Finding the share of S replaced by Te at which HfSnSe2S2 (single layer) reaches a target lattice parameter b

The question here is at which share of S replaced by Te the lattice parameter b of HfSnSe2S2 (single layer) reaches 6.752 Å, within 0.008 Å. Calculations with PET-OMat-S in UPET are used to answer it. Only the settings 0, 25, 50, 75 and 100 % were available for the runs.

With 100 % as the first setting, the result is 7.077 Å.

A value that is too high at an end of the range leaves just one direction to go. So the search moves to 50 %. This run gives 6.754 Å.

The tolerance is satisfied at this point, which concludes the search.